Which of 17 crystals that contain palladium has a Debye temperature of 257.44 K, within 6.00 K? The Debye temperature is calculated for one candidate at a time with PBE in the unnamed plane-wave code. The candidates and their known mean atomic mass are as follows:

```
candidate     structure  mean atomic mass (u)
FePd3        Cu3Au type                 93.78
ScPd3        Cu3Au type                 91.05
Pd4Pt2Si2Ge        Amm2                104.96
AgAuPd2            C2/m                129.42
Pd2Si            I4/mmm                 80.31
AgHgPd2            C2/m                130.32
Mn2Pd             P-3m1                 72.10
Zn2NiPd            Pmmm                 73.97
MgPd3        Cu3Au type                 85.89
Ni3PdSi4         P2_1/m                 49.35
PdPtSn2           P-3m1                134.73
NiPd2IrGe2       P2_1/m                101.50
CaPd5            P6/mmm                 95.36
LaPd3        Cu3Au type                114.54
PdSe2              Pa-3                 88.12
Pd2SiGe          P4/mmm                 78.39
AuPd3        Cu3Au type                129.06
```

In crystals that contain palladium, mean atomic mass and Debye temperature mostly move in opposite directions, according to earlier results. So a higher mean atomic mass points to a lower Debye temperature. This guides the choice. Zn2NiPd goes first and gives 352.82 K. Since this exceeds the target, the search moves to a higher mean atomic mass. Pd4Pt2Si2Ge has 104.96 u and gives 260.68 K. This crystal is the one sought. No further candidates need checking.